## Finding a wanted density of states near the Fermi level among crystals that contain arsenic

The task is to find, among 11 crystals that contain arsenic, a crystal with a density of states near the Fermi level of 0.431 states/eV per atom, within 0.020 states/eV per atom. Each candidate is calculated in turn with LDA in SIESTA. For each candidate, the mean nearest-neighbour distance is known from earlier calculations and appears below.

| candidate | structure | mean nearest-neighbour distance (Å) |
|---|---|---|
| ZrZn4As2P2 | P4/mmm | 2.431 |
| NbAs | NiAs type | 2.613 |
| Ga4InAs2N3 | R3m | 2.053 |
| AlBAsN | Pmm2 | 1.810 |
| Cd4As2S | P3m1 | 2.497 |
| GePbSbAs | R3m | 2.609 |
| ZnSbAsO | P4/nmm | 2.404 |
| Li2AuAsTe4 | P-42m | 2.646 |
| BaCu2AsP | I4mm | 2.533 |
| As3Se2S | P-3m1 | 2.719 |
| In2AsN | P3m1 | 2.284 |

For crystals that contain arsenic, earlier results suggest a simple guide: a larger mean nearest-neighbour distance usually comes with a higher density of states near the Fermi level.

The search begins with As3Se2S, which gives 0.551 states/eV per atom. We need to come down, so we try a smaller mean nearest-neighbour distance: BaCu2AsP at 2.533 Å, which gives 0.445 states/eV per atom. That meets the target of 0.431 states/eV per atom, and this crystal is the one we were after.